We search for the share of Si replaced by Sn that brings the volume per atom of Si2GeN4 (I-42d) to 12.96 Å³, with a tolerance of 0.20 Å³. Each run uses LDA in CP2K. The choice of settings is limited to 0, 25, 50, 75 and 100 %.

A first run at 50 % returns 11.43 Å³. Too low, but a single point does not tell the direction. The second run, at 25 %, gives 10.69 Å³. Since the last change led away from the target, we try 75 % instead and obtain 12.31 Å³. Fitting a straight line to the last two results puts the target near 95 %. The run at 100 %, the nearest setting, gives 13.01 Å³. The value is close enough to the target, so the search ends after four runs.

All runs from this section are collected in the following table in the order they were carried out.

| share replaced (%) | volume per atom (Å³) |
|---|---|
| 50 | 11.43 |
| 25 | 10.69 |
| 75 | 12.31 |
| 100 | 13.01 |